## Which of the crystals of space group I4mm meets a target maximum zone-centre phonon frequency without LO shift

Among 11 crystals of space group I4mm, which one reaches a maximum zone-centre phonon frequency without LO shift of 364 cm⁻¹, within 20 cm⁻¹? Calculations with PET-OMat-S in UPET go through them one at a time.

The table below shows each candidate's volume per atom, as found in earlier calculations.

```
candidate,volume per atom (Å³)
Sc2AlIn2N5,11.678
VAlMo,14.950
AlCuRu,13.222
Ba2Mn2BiSb3,31.394
Al6CuRuMo,17.233
NbCrWSi6,13.515
HfTi3NbN5,10.424
Cs2SnI5Cl,47.271
InSnBi,29.507
LaIrSi3,18.278
W3MoO12,14.317
```

For crystals of space group I4mm, earlier data suggest the volume per atom and the maximum zone-centre phonon frequency without LO shift mostly move in opposite directions: a larger volume per atom usually means a lower maximum zone-centre phonon frequency without LO shift. This steers the search. The search opens with Cs2SnI5Cl, and the result is 246 cm⁻¹. The result is below the target. Moving to a smaller volume per atom, we try Ba2Mn2BiSb3 (31.394 Å³), which gives 187 cm⁻¹. The result for Ba2Mn2BiSb3 moved away from the target, against the rule of thumb, so volume per atom is not all that counts. The search goes on. Since the value falls short, we turn to LaIrSi3, with a smaller volume per atom of 18.278 Å³. The result is 373 cm⁻¹. This is the crystal we were looking for, found after three runs.